At what biaxial strain in the (11-20) plane does the reflectance at 589 nm of MoSe2 (P6_3/mmc) reach 42.76 %, to within 0.05 %? Calculations with r2SCAN+D3(BJ) in VASP answer the question. The calculations can only be run at a fixed set of settings, however: 0, +0.8, +1.6 and +2.4 %.

The first run, at 0 %, gives 43.83 %. The search began at an extreme setting, and the result came out too high. That leaves settings on one side only. Trying +1.6 % next gives 43.04 %. If the last two results are joined by a straight line, the target lies at about +2.17 %. The nearest setting available, +2.4 %, gives 42.77 %. That settles it: +2.4 % gives 42.77 %, close enough to 42.76 %, after three runs.